Which pressure yields a lattice parameter a of 4.208 Å (within 0.002 Å) for GeTe (R3m)? We answer with PBE calculations in GPAW. Only 0, 0.5, 1 and 2 GPa are available as settings for the runs.

We start at 1 GPa and obtain 4.196 Å. The current result is too low. We use the fact that pressure usually shortens the lattice parameters and choose 0 GPa as the next setting. This run gives 4.220 Å. A straight line through the last two runs reaches the target at about 0.50 GPa. The nearest available setting, 0.5 GPa, gives 4.208 Å. This matches the target 4.208 Å within the tolerance, so no further run is needed. The search uses three runs.